## Determination of the pressure at which Si3C (R3m) attains a prescribed Fermi velocity

The task is to find the pressure at which the Fermi velocity of Si3C (R3m) reaches 9.369 ×10⁵ m/s, within 0.020 ×10⁵ m/s. This is answered by calculations with PBE in the unnamed code. A run may be performed at each of the settings 0, 5, 10, 15 and 20 GPa, but at no other setting.

The search begins at 0 GPa, where the result is 6.493 ×10⁵ m/s. The first run, at the extreme setting, gave a value that was too low, which leaves only one direction open. The run at 5 GPa comes next and yields 8.306 ×10⁵ m/s. The straight line through the two most recent results meets the target at roughly 7.9 GPa. At 10 GPa, the nearest setting available, the result is 8.815 ×10⁵ m/s. A linear estimate from the last two results places the target at about 15.4 GPa. The closest setting available, 15 GPa, gives 9.319 ×10⁵ m/s. The change was in the right direction but too small. Moving further, to 20 GPa, gives 9.368 ×10⁵ m/s. The result agrees with the target of 9.369 ×10⁵ m/s within the tolerance, so the search is complete after five runs.

For reference, all runs are collected in the following table in the sequence in which they were made.

```
pressure (GPa),mean Fermi velocity (×10⁵ m/s)
0,6.493
5,8.306
10,8.815
15,9.319
20,9.368
```